**Which shear strain between [110] and [001] gives WO3 (ReO3 type) the wanted minimum direct gap**

Calculations with PBEsol in GPAW serve to determine the shear strain between [110] and [001] at which WO3 (ReO3 type) reaches a minimum direct gap of 1.452 eV, within 0.006 eV. Calculations can be carried out only at the following settings: 0, +1.5, +3 and +4.5 %.

The search starts at 0 %, which gives 1.577 eV.

With the first run at the end of the available range and its result too high, all remaining candidates lie on one side. +1.5 % is tried next and gives 1.543 eV.

From a linear estimate through the last two runs, the target lies near +5.5 %. The run at +4.5 %, the closest available, gives 1.454 eV.

With 1.454 eV, the run at +4.5 % meets the target. In total, three runs were made.